**Which biaxial strain in the (0001) plane gives GaInAsP (R3m) the wanted density**

The target is a density of 4.86 g/cm³ for GaInAsP (R3m), with a tolerance of 0.01 g/cm³. The setting varied is biaxial strain in the (0001) plane. Each run is a PET-OMat-S calculation in UPET. The choice of setting is limited to -1, -0.5, 0, +0.5 and +1 %.

The search starts at −0.5 %. The result there is 4.82 g/cm³.

The value so far is too low. It is known that stretching a crystal usually lowers its density. The next setting is therefore −1 %. It gives 4.86 g/cm³.

This lies close enough to the target of 4.86 g/cm³. The search stops after two runs.